# The thickness of a film with (010) faces that gives AlAuAsBr (Cc) a chosen ionisation energy

For AlAuAsBr (Cc), the ionisation energy depends on thickness of a film with (010) faces. The aim is a value of 5.201 eV, within 0.005 eV. The calculations are done with PBEsol in VASP. The settings at which a calculation may be performed are restricted to 9.1, 13.7, 18.2 and 22.8 Å.

The first result is 5.301 eV. It comes from the run at 13.7 Å.

The value is too high. With one run, the direction is open. A second run at 9.1 Å yields 5.307 eV.

That step was in the wrong direction. So 22.8 Å, on the other side, is next. It gives 5.201 eV.

This is within the tolerance. The search ends here.